At what biaxial strain in the (001) plane does the net spin moment per atom of Co2PtIr (C2/m) reach 1.041 μB, within 0.006 μB? Calculations with PBEsol in GPAW were used to find out. Bear in mind that we can only look at -1, 0, +1 and +2 %, since those are the settings for which runs can be done here.

The first run, at 0 %, gives 1.002 μB.

That is too low, and one run alone does not show which way to move, so a second run was made at +1 %. It gives 1.030 μB.

That moved toward the target without reaching it. Going further, to +2 %, gives 1.058 μB.

Here the available settings are simply too coarse. The target of 1.041 μB falls between neighbouring settings +1 % and +2 %, and neither result is within the tolerance. Interpolating in a straight line gives about +1.4 %. The closest actual result is 1.030 μB, for +1 %.